This search goes through 11 crystals of space group Pmm2 that contain phosphorus to find one with a shear modulus of 34 GPa within 2 GPa. Candidates are calculated one by one using PET-OMat-S in UPET. Earlier calculations give the formation energy for each of the candidates, as listed below.

| candidate | formation energy (eV/atom) |
|---|---|
| AlIn5As4P2 | -0.2704 |
| GaInBiP | -0.0486 |
| Al2In4As3P3 | -0.3201 |
| InTlAsP | -0.0259 |
| AlGaPN | -0.5098 |
| In3SbP2 | -0.1537 |
| Ga4SbAs2P | -0.2816 |
| Na4Cr4As3P | -0.2732 |
| In2B2SbAs2P | 0.2371 |
| Ga5InP6 | -0.3789 |
| TaNb3P4 | -0.9750 |

For crystals of space group Pmm2 that contain phosphorus, earlier results suggest that the formation energy and the shear modulus move in opposite directions: a higher formation energy mostly means a lower shear modulus. The choice of candidate follows this rule.

The search begins with AlGaPN. Its shear modulus is 66 GPa.

The value is above the target, so we go to a higher formation energy. In3SbP2, with -0.1537 eV/atom, gives 26 GPa.

The last two results give a linear estimate of about -0.2249 eV/atom for the formation energy. Of the crystals still left, AlIn5As4P2 is closest at -0.2704 eV/atom. Its result is 29 GPa.

A linear estimate from the last two results points to a formation energy of roughly -0.4649 eV/atom. The closest candidate left is Ga5InP6, at -0.3789 eV/atom, which gives 44 GPa.

Fitting a straight line to the last two results gives a formation energy of about -0.3066 eV/atom. The best match left is Al2In4As3P3 (-0.3201 eV/atom), which comes out at 32 GPa.

That matches the target within the tolerance, and the search ends with this crystal.